## Selecting crystals of four elements by effective hole mass

This entry searches 14 crystals of four elements for an effective hole mass of 1.074 mₑ within 0.060 mₑ. Each candidate is calculated in turn with AM05 in SIESTA 5.4.2. The geometries were relaxed with PBEsol prior to these calculations.

The table lists the band gap of every candidate, taken from earlier calculations.

```
candidate    structure  band gap (eV)
Al2GaIn2As5        R3m            0.3
Ba3ZrTi2O9       P-3m1            2.1
Zn5Te2Se2S         R3m            0.6
YScAl2N4          Pmmm            0.6
CsKAs2F12          P-1            5.2
HfSi2GeO8         Imm2            2.5
GaIn2BAs4          I-4            0.6
Ge2PNO              Cc            2.2
SiGe3Sn2N8        C2/m            0.9
BaZr2PbO6         Amm2            3.3
YSc4In2N7          R3m            0.7
Ba2CaTi3O9        Cmmm            1.8
Sr3Zr2TiO9        Cmmm            2.5
ZrTiPb2O6        Fm-3m            2.3
```

In earlier results for crystals of four elements, those whose band gap is larger mostly have a larger effective hole mass. The selection follows this rule, restricted to crystals of four elements.

First candidate: Ba3ZrTi2O9, giving 1.135 mₑ.

The next candidate, Ba2CaTi3O9, has a smaller band gap of 1.8 eV and gives 1.110 mₑ.

The search stops here, since this crystal meets the target. Total: two runs.